# Finding a crystal with a wanted elastic constant C11 among crystals that contain titanium

The task is to find which of 14 crystals that contain titanium comes to an elastic constant C11 of 533 GPa, allowing 10 GPa. The candidates are calculated with PET-OMat-S in UPET, one at a time. From previous calculations, the formation energy is known for all of the candidates. These values are collected in the table.

```
candidate,structure,formation energy (eV/atom)
TiCu4W,F-43m,0.18
TiIrWMo,F-43m,-0.33
Ti4P2IBr,P-6m2,-0.78
HfTi5Ga4,P4/m,-0.41
BaTiCuH6,F-43m,-0.04
TiTaAlRu,P4mm,-0.33
TiFeCoPt,P4mm,-0.37
HfTi2CN2,P3m1,-1.50
TiCo2Sn,Heusler,-0.38
Ti3GaN4,Pm-3m,-1.24
Ti2IrSi2,P4/mbm,-0.91
Hf3TiN4,Pm-3m,-1.79
TiSi3C4,P-4m2,-0.15
Hf3TiMo8,P-4m2,-0.12
```

For crystals that contain titanium, previous calculations suggest that a higher formation energy usually goes together with a smaller value of the elastic constant C11. The search made use of this trend.

1. Ti3GaN4 is calculated first, with a result of 448 GPa.
2. The value is too low. The next choice is therefore HfTi2CN2, which has a lower formation energy of −1.50 eV/atom, and its result is 465 GPa.
3. Since the result is below the target, a crystal with a lower formation energy is chosen next. This is Hf3TiN4, whose formation energy is −1.79 eV/atom, and it gives 531 GPa.

The result is within the tolerance, which means this crystal is the answer, found after three runs.